For Ca2Zn3O5 (Immm), we want the pressure at which its lattice parameter b equals 4.07 Å within 0.01 Å. Runs with MACE-MPA-0 in MACE settle this. Only the settings 0, 4, 8 and 16 GPa were available for the calculations.

At 0 GPa, the first calculation gives 4.20 Å. The value so far is too high. Since pressure usually shortens the lattice parameters, the next setting should lie on the side that corrects this, so we try 4 GPa, which gives 4.15 Å. A straight line through the last two runs reaches the target at about 10.4 GPa. The nearest available setting is 8 GPa, which gives 4.10 Å. That moved in the right direction, though not far enough. The next run is further on, at 16 GPa, with 4.03 Å. The settings 8 GPa and 16 GPa are neighbours, and the target of 4.07 Å lies between their results, yet neither result falls within the tolerance. The closer of the two is 8 GPa, with 4.10 Å. A straight line between the two results reaches 4.07 Å at about 11.4 GPa.